At which biaxial strain in the (001) plane does the minimum direct gap of BaZr2PbO6 (Pmm2) reach 3.24 eV, within 0.01 eV? Calculations with PBE in VASP answer the question. Calculations are available only at 0, +1, +2 and +3 %.

At 0 %, the first calculation gives 3.52 eV. The search began at the end of the range of settings, where the result came out too high. This leaves settings on one side only. With +1 % the calculation gives 3.42 eV. On a straight line through the last two runs, the target falls at roughly +2.8 %. The next run is therefore at +3 %, which gives 3.24 eV. The target is reached within the tolerance, and the search finishes here.